Target: a density of 7.078 g/cm³ for LaInAg2 (Heusler), within 0.080 g/cm³. Setting: share of In replaced by Mg. Method: r2SCAN in VASP. Calculations are available only at 0, 25, 50, 75 and 100 %.

Run one uses 25 % and gives 7.927 g/cm³. The value lies above the target. A second run, at 50 %, gives 7.496 g/cm³ and shows the direction. A straight line through the last two runs reaches the target at about 74 %. The nearest available setting is 75 %. It gives 7.072 g/cm³. This value is close enough to 7.078 g/cm³. The search is complete after three runs.